Biaxial strain in the (10-10) plane needed for a given minimum direct gap in Si3N4 (P31c)

At which biaxial strain in the (10-10) plane does Si3N4 (P31c) reach a minimum direct gap of 4.43 eV, within 0.01 eV? Runs with PBE in VASP answer this. Only -2.4, -1.6, -0.8 and 0 % are open for calculation.

The starting run, at 0 %, yields 4.72 eV. Run one sat at the edge of the available settings and came out too high. With one side left to search, -0.8 % is next. Result: 4.63 eV. Straight-line estimate: -2.58 %. Next run at -2.4 %, the nearest available, returns 4.43 eV. Close enough to the target of 4.43 eV. Search finished.